## Finding the strain along [001] under uniaxial stress that gives LuYSi2O7 (C2) a target band gap

We look for the strain along [001] under uniaxial stress at which LuYSi2O7 (C2) has a band gap of 5.35 eV, within 0.01 eV, using r2SCAN calculations in GPAW. Calculations are available only at the following settings: -1.6, -0.8, 0, +0.8 and +1.6 %.

We start at 0 % and obtain 5.39 eV. The value is above the target, but the direction is not yet known, so we try -0.8 %. This gives 5.35 eV. The search is complete, since the result now meets the target of 5.35 eV within the tolerance. It used two runs.